# Target mean nearest-neighbour distance of ZrHfTi2N4 (R3m) reached through the biaxial strain in the (0001) plane

At which biaxial strain in the (0001) plane does the mean nearest-neighbour distance of ZrHfTi2N4 (R3m) come to 2.2118 Å, within 0.0010 Å? This is determined with PBE in VASP 6.6.1. No settings other than 0, +1, +2 and +3 % were considered in the runs.

Starting at 0 %, a value of 2.1924 Å is obtained. The result is too low, and stretching a crystal usually moves its atoms apart. The next setting is therefore +1 %, for which 2.2018 Å is obtained. Linear estimation from the last two results gives about +2.1 %. At +2 %, the nearest setting available, 2.2114 Å is obtained. The target is thus met within the tolerance after three runs.

The table below gives every run in the order performed.

| strain (%) | mean nearest-neighbour distance (Å) |
|---|---|
| 0 | 2.1924 |
| 1 | 2.2018 |
| 2 | 2.2114 |